The aim is to find the biaxial strain in the (010) plane at which the in-plane stress of Si2GeSnO8 (Imm2) comes to 6.4 GPa, within 1.0 GPa. Calculations with SevenNet-0 in SevenNet are used for this. Only the settings -2, -1, +1 and +2 % are available for runs.

A first run is made at −2 %. It gives −13.8 GPa. As more stretching needs more tensile stress, and the present result is too low, the setting −1 % lies on the appropriate side. Its run gives −6.6 GPa. The last two runs, joined by a straight line, point to about +0.8 %. At +1 %, the nearest setting available, the result is 6.1 GPa. This is within the tolerance, and the search ends here.